Task: find which of 11 crystals that contain tungsten has a formation energy of -0.9000 eV/atom, within 0.0100 eV/atom. Formation energy calculated one candidate at a time with PBE+D3(BJ) in the unnamed plane-wave code.

Volume per atom for each candidate, from earlier calculations:

```
candidate,volume per atom (Å³)
TiReW2S8 (Pmm2),17.223
WSeS (Cm),18.712
WMo3Se12 (P4),27.343
WMoO4 (P-3m1),11.483
TiWSnSe6 (Cm),21.910
WMoSe4 (Pmmn),19.800
Nb2W2Se7S (P3m1),20.166
NbW2Se3S3 (Cm),18.854
VWTe2S2 (P3m1),20.189
WSeS (P-6m2),18.590
ReW3S8 (Pmm2),17.319
```

Among crystals that contain tungsten, those with a larger volume per atom have mostly had a higher formation energy in earlier results, so the search uses volume per atom as a guide. First candidate: WMo3Se12. Formation energy: -0.0970 eV/atom. Too high, so the search moves to a smaller volume per atom. VWTe2S2, with 20.189 Å³, gives -0.5541 eV/atom. Above target. The next candidate, TiReW2S8, has a smaller volume per atom of 17.223 Å³ and returns -0.9008 eV/atom. Accepted as the crystal looked for. Total: three runs.